We searched 8 crystals of space group R-3c for an elastic constant C33 of 105 GPa within 6 GPa, calculating one candidate at a time with PET-OMAD-S in UPET. Earlier calculations give the formation energy of each candidate:

| candidate | formation energy (eV/atom) |
|---|---|
| Sc2Se3 | -1.68 |
| CuAu2Sn3 | -0.15 |
| LiTaSe3 | -0.71 |
| In2S3 | -0.58 |
| Y2Se3 | -1.87 |
| Zr3C2 | -0.71 |
| Pd2PtBi3 | -0.31 |
| NbAl5 | -0.24 |

For crystals of space group R-3c, earlier results mostly pair a higher formation energy with a higher elastic constant C33, and this guides the search.

The first candidate is Pd2PtBi3, with an elastic constant C33 of 153 GPa.

Above the target, hence Zr3C2 next, whose formation energy of -0.71 eV/atom is lower. Result: 300 GPa.

With Zr3C2, the value went the wrong way, which shows that the formation energy is not the only factor. We go on. Since the value is too high, we pick Y2Se3 with its lower formation energy (-1.87 eV/atom) and obtain 82 GPa.

From a straight line through the last two points, the formation energy should be near -1.75 eV/atom. We choose Sc2Se3, with -1.68 eV/atom, and obtain 108 GPa.

That matches 105 GPa within tolerance, and this crystal is the one looked for, found after four runs.